This section describes a search for the biaxial strain in the (001) plane that brings the volume per atom of Pd2As (Cmc2_1) to 16.04 Å³, within a tolerance of 0.04 Å³. All runs used SevenNet-0 in SevenNet. Runs could be performed only at -1.5, -0.75, +0.75 and +1.5 %.

At +1.5 %, the first calculation yields 16.26 Å³. At this point the value is too high. It is known that stretching a crystal usually gives it more volume. Following this, we chose +0.75 %, which gives 16.14 Å³. This moved toward the target but fell short of it. Going further, to -0.75 %, gives 15.95 Å³. No available setting meets the tolerance. The results for -0.75 % and +0.75 %, which are neighbours, bracket the target of 16.04 Å³, and of the two, -0.75 % comes closest with 15.95 Å³. Linear interpolation puts the target at about -0.04 %.